## A target formation energy among crystals that contain platinum

Which of 11 crystals that contain platinum has a formation energy of -0.300 eV/atom, within 0.030 eV/atom? To find out, we calculate the formation energy with PET-OMat-S in UPET, one candidate at a time.

For each candidate, the volume per atom is known from previous calculations. These values are collected here.

```json
[
  {"candidate": "PdPt2Te3 (Cmc2_1)", "volume per atom (Å³)": 22.30},
  {"candidate": "PtGe (P2_13)", "volume per atom (Å³)": 16.87},
  {"candidate": "AlCuPt (I4mm)", "volume per atom (Å³)": 13.82},
  {"candidate": "AlPtMo6 (P-4m2)", "volume per atom (Å³)": 15.49},
  {"candidate": "Fe3Ni3Pt2 (P4mm)", "volume per atom (Å³)": 12.52},
  {"candidate": "Pt2Sb2PCl (P2_1)", "volume per atom (Å³)": 21.24},
  {"candidate": "NiPt3As8 (R-3)", "volume per atom (Å³)": 18.00},
  {"candidate": "CoPtSi4 (R-3m)", "volume per atom (Å³)": 14.46},
  {"candidate": "Fe7CoNi5Pt (P4mm)", "volume per atom (Å³)": 11.45},
  {"candidate": "LaPtSn (P-62m)", "volume per atom (Å³)": 24.19},
  {"candidate": "ZrHf5Ni3Pt3Ge6 (Pmm2)", "volume per atom (Å³)": 18.24}
]
```

Our choice was guided by earlier results for crystals that contain platinum, which show that those with a larger volume per atom mostly have a lower formation energy.

The first candidate is NiPt3As8, and its formation energy comes out as -0.434 eV/atom.

This is too low, so we next take a crystal with a smaller volume per atom: PtGe, whose volume per atom is 16.87 Å³. It gives -0.287 eV/atom.

This crystal is therefore the one we set out to find, with -0.300 eV/atom as the target, and no further candidates needed checking.